For BP (zinc blende), the aim is to find the thickness of a film with (110) faces at which the ionisation energy comes to 5.760 eV within 0.010 eV. Calculations with WC, carried out in Quantum ESPRESSO 7.5, settle the matter. The crystal structures used here had been relaxed beforehand with PBE. The calculations, however, can be carried out only at the settings 6.4, 8, 9.6 and 11.3 Å, and the answer must therefore be sought among these values.

The search opens with a run at 9.6 Å, which gives 5.566 eV. The result falls short of the target. With only one run it is not yet known which way the setting should change, so a second run follows at 8 Å, and it yields 5.672 eV. The change was in the right direction but fell short, and a run at 6.4 Å, further along, gives 5.758 eV. With 5.758 eV at 6.4 Å, the target of 5.760 eV is met, and the search ends after three runs.